To find out at which strain along [0001] under uniaxial stress the uniaxial stress of HfS2 (CdI2 type) equals 0.42 GPa to within 0.06 GPa, a series of CHGNet 0.3.0+D3(BJ) calculations was run in the chgnet package. Only the settings -2, -1, +1 and +2 % were available for the runs.

I started with a run at -1 %, which gives -0.26 GPa. It is known that more stretching needs more tensile stress. As the current value was too low, this pointed towards +1 %, and that run returned 0.19 GPa.

A straight line through the last two runs reaches the target at about +2.0 %, so the next run was made at the nearest available setting, +2 %, which gives 0.45 GPa. That is within the tolerance, so this run concluded the search.